This section records a search for the strain along [100] under uniaxial stress at which the transverse strain of AlGa2InAs4 (Pm) equals -0.19 % to within 0.04 %. All runs used r2SCAN in VASP 6.6.1. My runs can be set up at -1.5, -0.75, +0.75 and +1.5 % and nowhere else.

The first run, at -1.5 %, gives 0.38 %.

The current value is too high. From physics, a crystal that is stretched in one direction usually shrinks across it. The next setting is therefore +0.75 %, and there the value is -0.17 %. I accepted this value, since it lies within the tolerance, and made no further runs.